### Search among crystals of space group I-42d for a given band gap

Which of 10 crystals of space group I-42d has a band gap of 0.7 eV, within 0.1 eV? This was determined by calculating the band gap of one candidate at a time in Quantum ESPRESSO 7.5 with PBE. Structural relaxation was done separately with PBEsol, and the relaxed structures were used as input.

Values of mean atomic mass are known in advance for all candidates and are shown below.

```json
[
  {"candidate": "ZnSnAs2", "mean atomic mass (u)": 83},
  {"candidate": "Si2SnC", "mean atomic mass (u)": 47},
  {"candidate": "Si2GeC", "mean atomic mass (u)": 35},
  {"candidate": "InCuSe2", "mean atomic mass (u)": 84},
  {"candidate": "HgCdTe2", "mean atomic mass (u)": 142},
  {"candidate": "AlCuS2", "mean atomic mass (u)": 39},
  {"candidate": "AlInAs2", "mean atomic mass (u)": 73},
  {"candidate": "ZnSiAs2", "mean atomic mass (u)": 61},
  {"candidate": "Ge2SiN4", "mean atomic mass (u)": 33},
  {"candidate": "Hf2SiN4", "mean atomic mass (u)": 63}
]
```

The choice was guided by a trend seen in earlier results for crystals of space group I-42d: a higher mean atomic mass mostly comes with a smaller band gap.

1. A first calculation for AlCuS2 yields 1.8 eV.
2. As the result is above the target, ZnSnAs2 was chosen next for its higher mean atomic mass (83 u). This gives 0.0 eV.
3. The linear estimate based on the last two points gives a mean atomic mass of about 66 u. Among the candidates not yet calculated, Hf2SiN4 is closest at 63 u. It gives 1.6 eV.
4. Taking the last two results as a straight line, the target corresponds to a mean atomic mass of roughly 74 u. AlInAs2 (73 u) is the nearest remaining candidate, and 0.8 eV is obtained for it.

This crystal meets the tolerance and is the one that was looked for.